This section determines the pressure at which KHF2 (I4/mcm) has a band gap of 14.4 eV, to within 0.1 eV, using GLLB-SC calculations in GPAW. I took the structures from an earlier relaxation with PBEsol. Only a fixed set of settings could be run, namely 0, 4, 8 and 16 GPa.

At 0 GPa, the first calculation yielded 13.4 eV. Since the first result, taken at the outermost setting, was too low, only one direction was left to explore. The next run used 4 GPa and returned 13.7 eV. The last two runs, joined by a straight line, point to about 13.3 GPa. I therefore calculated at 16 GPa and obtained 14.4 eV. This is within the tolerance, so the search ended there after three runs.